The aim is to find the strain along [001] under uniaxial stress that brings the density of CdCoIrSi (P4mm) to 11.522 g/cm³, within 0.005 g/cm³. Each run is a MACE-MPA-0 calculation in MACE. For reference, the available settings are -1, -0.5, 0, +0.5 and +1 %, and no others.

We begin at 0 %, which gives 11.575 g/cm³. So far the result is too high, and stretching a crystal usually lowers its density. The search therefore continues with +1 %, and the value becomes 11.519 g/cm³. This lies within the tolerance, so the search ends after two runs.